### Matching a target work function across films that contain silicon

Among 14 films that contain silicon, we look for a work function of 4.08 eV, within 0.03 eV. One candidate at a time, PBE calculations in the unnamed plane-wave code give the work function. The table below lists the mean nearest-neighbour distance of each candidate from earlier calculations.

```
candidate         crystal structure                     film  mean nearest-neighbour distance (Å)
VCoSi(110)             half-Heusler                    9.6 Å                                2.285
Si3Ge4Sn2C(010)                Imm2                    7.9 Å                                2.343
WSi2(0001)                   P6_422                    4.4 Å                                2.547
ZrSi2(110)                     Fddd                    6.6 Å                                2.504
VWMoSi6(100)                   Fmm2                    9.1 Å                                2.539
WMoSi3Ge(010)                  Amm2                    9.2 Å                                2.546
SiGe2Sn3C6(010)                  Cm                    5.1 Å                                1.888
NbMo3Si2Ge2(100)                  –  10 Å, Nb at the surface                                2.533
CoIrSi2(001)                   P2_1                   18.5 Å                                2.366
CaMgZr2Si4(010)                   –   8 Å, Mg at the surface                                2.613
Si9Pb(11-20)                    R3m                    7.9 Å                                2.378
VSi2(0001)                   P6_422                    4.2 Å                                2.466
ZrTiSi3Ge(100)                   C2                    6.6 Å                                2.560
TiSi(010)                         –   7 Å, Si at the surface                                2.456
```

We choose candidates using a trend from earlier results for films that contain silicon: where the mean nearest-neighbour distance is larger, the work function is mostly smaller.

We begin with SiGe2Sn3C6(010) and obtain a work function of 4.81 eV.

The result is too high. Next comes CoIrSi2(001), whose mean nearest-neighbour distance is larger at 2.366 Å, and it yields 4.60 eV.

This is too high, so we move to a crystal with a larger mean nearest-neighbour distance: CaMgZr2Si4(010), with 2.613 Å. It gives 4.09 eV.

The search therefore ends with this crystal as the one we are looking for.